**Which of the crystals of three elements has the wanted band gap**

We search 10 crystals of three elements for a band gap of 3.62 eV, allowing 0.30 eV. The candidates are calculated one after another with PBEsol+D3(BJ), using the unnamed code. For all candidates, the mean atomic mass is known in advance:

| candidate | structure | mean atomic mass (u) |
|---|---|---|
| LiInTe2 | chalcopyrite | 94.24 |
| KMgF3 | cubic perovskite | 24.08 |
| CsPbF3 | cubic perovskite | 79.42 |
| KZnF3 | cubic perovskite | 32.29 |
| Bi4Ge3O12 | I-43d | 65.57 |
| Mo3Te6H | Cm | 105.45 |
| GeNi2O4 | spinel | 36.29 |
| CaTiO3 | Pnma | 27.19 |
| CsPbI3 | cubic perovskite | 144.16 |
| NaHF2 | R-3m | 15.50 |

Earlier results for crystals of three elements show that those with a higher mean atomic mass mostly have a smaller band gap. This guides the choice. The search starts with CsPbI3, which gives 1.02 eV. Since the value is too low, we choose Mo3Te6H, whose mean atomic mass is lower, at 105.45 u. Its result is 0.00 eV. For Mo3Te6H, the value went the wrong way, contrary to the rule of thumb. The mean atomic mass clearly does not decide everything, and we go on. Since the value is too low, we choose KZnF3, whose mean atomic mass is lower, at 32.29 u. Its result is 3.77 eV. Since this result lies within the tolerance, this crystal is the one sought.